### The thickness of a film with (001) faces that gives SrS (rock salt) a chosen band gap

At which thickness of a film with (001) faces does the band gap of SrS (rock salt) reach 2.35 eV? A deviation of 0.01 eV is allowed. The runs use PBEsol in GPAW 26.7.0. The settings at which a calculation may be performed are restricted to 9, 12, 14.9 and 17.9 Å.

The first run is at 17.9 Å. It gives 2.33 eV.

The first run used a setting at one end of the range. Its result was too low. Only settings on one side remain. The next run uses 14.9 Å. It gives 2.35 eV. The target is 2.35 eV, and this is within the tolerance. We stop here.